## Finding the pressure that gives Al3Ga2P5 (I-4m2) a target band gap

At what pressure does the band gap of Al3Ga2P5 (I-4m2) reach 1.78 eV, to within 0.01 eV? This is answered with a series of BLYP+D3(BJ) calculations in SIESTA 5.4.2. These calculations start from structures that had already been relaxed with PBE. Calculations can be carried out only at 0, 1.5, 3, 4.5 and 6 GPa, so any answer is restricted to these settings.

We start at 4.5 GPa, which gives 1.72 eV.

Too low. A single run cannot indicate the direction of change, so we try 1.5 GPa next, which gives 1.78 eV. This lies within the tolerance, so the search ends.